The biaxial strain in the (0001) plane is varied for ZnCdSeS (P3m1). The aim is an in-plane stress of 2.101 GPa, with a tolerance of 0.200 GPa. SevenNet computes each run with SevenNet-0. The available settings are -2.4, -1.2, +1.2 and +2.4 %. No others can be used.

At -1.2 %, the first run yields -1.173 GPa.

The value so far is too low. We know that more stretching needs more tensile stress. The next setting is therefore +2.4 %. It gives 2.042 GPa.

The target of 2.101 GPa is met within the tolerance. The search stops here.